### Finding the biaxial strain in the (0001) plane that gives GaBSbP (P3m1) a target volume per atom

For GaBSbP (P3m1), the volume per atom should come to 18.89 Å³, within 0.05 Å³. Calculations with PET-OMAD-S in UPET 0.3.1 determine the biaxial strain in the (0001) plane needed. Calculations are available only at the following settings: 0, +1, +2 and +3 %.

Starting at +2 %, the run gives 19.56 Å³.

So far the result is too high. It is known that stretching a crystal usually gives it more volume. The search therefore continues with +1 % and obtains 19.22 Å³.

Drawing a straight line through the last two results puts the target near 0.0 %. At the nearest setting, 0 %, the result is 18.89 Å³.

That falls within the tolerance, which ends the search. It took three runs in total.